This entry searches 12 crystals that contain oxygen for a Young's modulus of 186 GPa within 8 GPa, calculating one candidate at a time by SevenNet-0 in SevenNet. Earlier calculations give the following values of formation energy for the candidates.

| candidate | structure | formation energy (eV/atom) |
|---|---|---|
| CaZrAl2O6 | P4/mmm | −2.93 |
| ZrAl2PbO6 | P4/mmm | −2.52 |
| In3SbO6 | R3 | −1.47 |
| Be4Te3O | P-43m | −0.70 |
| LaLuCu2O4 | C2/m | −2.40 |
| ScAlInBiO6 | R3 | −2.22 |
| Mg3Zn2CdO6 | Pm | −1.97 |
| Mg5SnO6 | C2/m | −2.28 |
| BaSn2PbO6 | P4/mmm | −1.81 |
| NaLiTa2O6 | Pmm2 | −2.68 |
| MgSiO3 | C2/m | −2.80 |
| BaHfO2 | R3m | −2.44 |

I choose candidates with the help of earlier results for crystals that contain oxygen: in these, the formation energy and the Young's modulus mostly move in opposite directions, so a higher formation energy points to a lower Young's modulus.

Beginning with Mg5SnO6, I get 118 GPa. The result stays under the target, so the next candidate should have a lower formation energy. For MgSiO3, with −2.80 eV/atom, I get 179 GPa. This crystal meets the target of 186 GPa, so the search ends here.